The aim is to identify, among 13 crystals that contain beryllium, a crystal whose bulk modulus is 93 GPa within 2 GPa. Calculations with r2SCAN in VASP are performed on one candidate at a time. The mean nearest-neighbour distances of the candidates are known from previous calculations and are given below.

| candidate | structure | mean nearest-neighbour distance (Å) |
|---|---|---|
| Be6BiAsP2 | Fmm2 | 2.27 |
| MgBe3Te4 | P-43m | 2.52 |
| Be2SiSnSb3As | P1 | 2.40 |
| Be2SiGeP4 | I-4 | 2.20 |
| Be2Cd3Se4S | I-4m2 | 2.44 |
| MgBeHg2Te4 | P3m1 | 2.69 |
| BeMoO4 | F-43m | 1.64 |
| BeGeAs2 | I-42d | 2.30 |
| Be2SiGeAsP3 | P1 | 2.21 |
| BeAg2GeS4 | I-42m | 2.26 |
| Be2SiGeAs2P2 | P1 | 2.22 |
| BeSe | zinc blende | 2.24 |
| BeCu3S4 | P-43m | 2.15 |

The choice of candidates rests on earlier findings for crystals that contain beryllium, according to which their mean nearest-neighbour distances and bulk moduli mostly vary in opposite directions. The first calculation concerns Be2SiGeP4 and yields a bulk modulus of 96 GPa. Because this value is above the target, the next calculation concerns BeSe, whose mean nearest-neighbour distance is larger, at 2.24 Å. It returns 80 GPa. The value lies below the target. The next candidate is therefore Be2SiGeAsP3, with a smaller mean nearest-neighbour distance of 2.21 Å, and its calculation yields 92 GPa. This crystal is therefore the one sought, and the search concludes.